Target volume per atom of LiCuS (P6_3/mmc) and the corresponding biaxial strain in the (0001) plane

We require the biaxial strain in the (0001) plane that brings the volume per atom of LiCuS (P6_3/mmc) to 15.1 Å³ (tolerance 0.1 Å³). Runs were made with VASP at the PBE level. Calculations can only be run at the following settings: 0, +1, +2 and +3 %.

A first calculation at +1 % yields 15.3 Å³.

The value so far is too high. Since stretching a crystal usually gives it more volume, the next setting is 0 %, on the side this indicates. It gives 15.1 Å³. The value falls within tolerance, which concludes the search after two runs.